Search among zirconium vacancies for a target defect formation energy

A search was made among 11 zirconium vacancies for a defect formation energy of 4.804 eV, within 0.500 eV, with each candidate calculated in turn using PBE in GPAW 26.7.0.

For each candidate, the maximum shift of a host atom obtained in earlier calculations is listed in the table that follows.

```
candidate,crystal structure,defect,max. shift of a host atom (Å)
ZrN,rock salt,"Zr vacancy, cell of 31 atoms",0.1
ZrMo2,cubic Laves,"Zr vacancy, cell of 23 atoms",0.0
ZrC,rock salt,"Zr vacancy, cell of 31 atoms",0.1
ZrSiO4,I4_1/a,"Zr vacancy, cell of 23 atoms",0.3
Zr2SiGeO8,Cmm2,"Zr vacancy (site 2 of 2), cell of 23 atoms",0.2
Zr3CN2,I4/mmm,"Zr vacancy (next to 4 C and 2 N), cell of 29 atoms",0.1
ZrHfGe2S2,P4mm,"Zr vacancy, cell of 23 atoms",0.1
ZrOs,CsCl type,"Zr vacancy, cell of 31 atoms",0.1
BaZrO3,cubic perovskite,"Zr vacancy, cell of 39 atoms",0.1
Zr2Ag,I4/mmm,"Zr vacancy, cell of 26 atoms",0.1
Zr3GeO8,I-42m,"Zr vacancy (8-fold site), cell of 23 atoms",0.3
```

Earlier results for zirconium vacancies showed that those with a larger maximum shift of a host atom mostly had a higher defect formation energy, and this guided the choice of candidates.

The first calculation, for the Zr vacancy in Zr2SiGeO8, yielded 14.908 eV. As the value exceeded the target, the next candidate was the Zr vacancy in ZrMo2, whose maximum shift of a host atom was smaller at 0.0 Å. The result was 4.996 eV. This result identified the crystal that had been sought, after two runs.